Goal: find which of 13 crystals of four elements comes to a basal-plane lattice thermal conductivity at 300 K of 17.45 W/(m K), within 1.00 W/(m K). I ran PET-OMat-S+D3(BJ) in UPET, one candidate after another. For each candidate, the transverse speed of sound from earlier calculations is as follows.

```
candidate,structure,transverse speed of sound (km/s)
LiGeBS4,I-4,2.869
Al4Sb2AsP,I-42m,3.015
AlGaIn2As4,P-4m2,2.421
Al2GaAsP2,I-4m2,3.625
GaInBP3,P3m1,2.611
Zn3HgSeS3,R3m,2.161
AlAgHg2Te4,I-42m,1.441
MgCu2GeTe4,I-42m,1.802
ScAlIn2N4,R3m,4.175
Zn3BeSeS3,R3m,2.976
Al2InAsP2,I-4m2,3.169
Cu2HgGeTe4,I-42m,1.633
YScIn2N4,R3m,3.878
```

For crystals of four elements, earlier results point to a pattern: a higher transverse speed of sound usually comes with a higher basal-plane lattice thermal conductivity at 300 K. That is what I went by here.

The first candidate is GaInBP3, and its basal-plane lattice thermal conductivity at 300 K comes out as 9.64 W/(m K). Too low. I moved to Al4Sb2AsP, whose transverse speed of sound is higher at 3.015 km/s, and got 31.78 W/(m K). From a linear estimate over the last two runs, the transverse speed of sound should be about 2.754 km/s. The closest remaining candidate is LiGeBS4 at 2.869 km/s, which gives 7.38 W/(m K). Since the result is below the target, I picked Zn3BeSeS3, with a higher transverse speed of sound of 2.976 km/s. Its result is 16.78 W/(m K). This is the crystal I was looking for, so the search ends here.